This search goes through 9 crystals that contain platinum to find one with a volume per atom of 12.38 Å³, within 0.50 Å³. Candidates are calculated one by one with PBE, using VASP.

Below, the candidates are listed together with their mean atomic mass, which is known beforehand.

```
candidate,structure,mean atomic mass (u)
Ga2PdPt5,I4/mmm,152.7
MnFe4Ni3Pt2,Pm,84.5
Pt7Sb,Fm-3m,185.9
PtBiTe,P2_13,177.2
Rb2PtGe2,P-3m1,102.3
Au6Pt6WMo3,I4mm,176.5
CuPdPtSn,F-43m,120.9
Zn2NiPt3,C2/m,129.1
FeNi2Pt,Pmm2,92.1
```

For crystals that contain platinum, earlier results give a useful rule: when the mean atomic mass is higher, the volume per atom is mostly larger too. The choice below follows this rule. The first candidate is Zn2NiPt3. Its volume per atom comes out as 14.20 Å³. To lower the result, we choose a lower mean atomic mass. The candidate CuPdPtSn (120.9 u) gives 15.99 Å³. Against the expected tendency, CuPdPtSn moved the result away from the target. The mean atomic mass alone does not determine the outcome. The search goes on. To lower the result, we choose a lower mean atomic mass. The candidate Rb2PtGe2 (102.3 u) gives 43.66 Å³. Here the rule of thumb fails. The result for Rb2PtGe2 moved away from the target, so the mean atomic mass is not the whole story. We keep searching. To lower the result, we choose a lower mean atomic mass. The candidate MnFe4Ni3Pt2 (84.5 u) gives 12.65 Å³. This crystal meets the target of 12.38 Å³ within the tolerance. The search ends here, after four runs.